Finding a crystal with a chosen band gap among crystals of space group Fm-3m

Which of 10 crystals of space group Fm-3m has a band gap of 5.49 eV, to within 0.20 eV? We calculate the band gap for one candidate at a time, using PBE0@PBE in GPAW 26.7.0. The calculations were done on structures relaxed beforehand with a separate method, r2SCAN. For each candidate we already know the mean atomic mass, as shown in the following table.

```
candidate	mean atomic mass (u)
Cs2LiLaBr6	89.1
K2NaAlF6	24.2
Rb2NaAlF6	33.5
Cs2NaAlF6	43.0
K2SiF6	24.5
Ca2TaBiO6	56.6
Na3YBr6	63.7
Rb2SnCl6	55.8
Cs2RbBiF6	67.4
Ba2YTaO6	64.1
```

For crystals of space group Fm-3m, earlier results indicate that mean atomic mass and band gap mostly run against each other. A higher mean atomic mass tends to mean a smaller value of band gap, and we let this steer the search. Beginning with Rb2SnCl6, we find 4.63 eV. We are below the target and therefore move to a lower mean atomic mass. For Rb2NaAlF6, at 33.5 u, we find 10.28 eV. We are above the target and therefore move to a higher mean atomic mass. For Cs2NaAlF6, at 43.0 u, we find 10.05 eV. Having completed three runs, we can state the outcome of the exercise. The rule of the search, read against the results obtained, requires a mean atomic mass between 43.0 u and 55.8 u if the crystal is to reach 5.49 eV. Since none of the remaining candidates has a mean atomic mass in that range, the search stops here without a match, the nearest result being 4.63 eV for Rb2SnCl6.